This section finds the biaxial strain in the (001) plane at which Ba2LaCu3O7 (Pmmm) has a mean nearest-neighbour distance of 2.13 Å, within 0.01 Å. The runs use PET-OMAD-S in UPET. The available runs are limited to -1.5, 0, +1.5 and +3 %.

At 0 %, the first run gives 2.09 Å. The result so far is too low. Since stretching a crystal usually moves its atoms apart, the next setting is +1.5 %. It gives 2.11 Å.

A straight line through the last two runs reaches the target at about +3.0 %. The nearest setting available is +3 %. It gives 2.13 Å. This meets the target of 2.13 Å within the tolerance. The search is complete.